To identify which of 11 crystals of space group Immm has a band gap of 2.6 eV, within 0.1 eV, candidates are calculated singly with HSE06 in VASP 6.6.1. All structures were relaxed with PBEsol before these calculations.

For every candidate, the mean atomic mass is known in advance, as listed here.

| candidate | mean atomic mass (u) |
|---|---|
| Hf2SN2 | 83 |
| PtGe2Se3 | 96 |
| Mg2SnS3 | 44 |
| Pb3Se2S | 135 |
| Ge2PbSe3 | 98 |
| Sc2InN3 | 41 |
| Sc2TaNbO8 | 41 |
| ScAl2N3 | 23 |
| Hf2TeN2 | 103 |
| Hf2SeN2 | 93 |
| TiSi3O8 | 22 |

Earlier results for crystals of space group Immm show that a higher mean atomic mass mostly comes with a smaller band gap. This trend guides the choice of candidates.

1. The search starts with Sc2InN3, which gives 2.3 eV.
2. With the result too low, the search turns to a lower mean atomic mass. ScAl2N3, with 23 u, gives 2.6 eV.

The target of 2.6 eV is met by ScAl2N3, at 2.6 eV. The search took two runs.